Goal: find the pressure that gives Ta2NbVO10 (Amm2) a change in volume per atom of −15.071 %, to within 0.600 %. Each run is a MACE-MPA-0 calculation in MACE 0.3.16. The available settings are 5, 10, 15 and 20 GPa. No other settings can be run.

We start at 20 GPa. The result is −18.465 %.

After a first run at the end of the range that came out too low, only one direction is left. 15 GPa gives −15.186 %. The result meets the tolerance. We stop here.